A search over strain along [010] under uniaxial stress for a chosen volume per atom of VPb2SbO6 (Amm2)

For VPb2SbO6 (Amm2), the question was at which strain along [010] under uniaxial stress its volume per atom would equal 12.827 Å³, to within 0.010 Å³. Runs with PBEsol in VASP were made to answer it. The calculations were restricted to the settings -1, 0, +1 and +2 %, and no other values were accessible.

The search began at 0 %, which gave 12.891 Å³.

At this stage the result was too high. It is known that stretching a crystal usually gives it more volume, so the search moved to -1 %. There the value was 12.831 Å³.

This met the target within the tolerance, which concluded the search.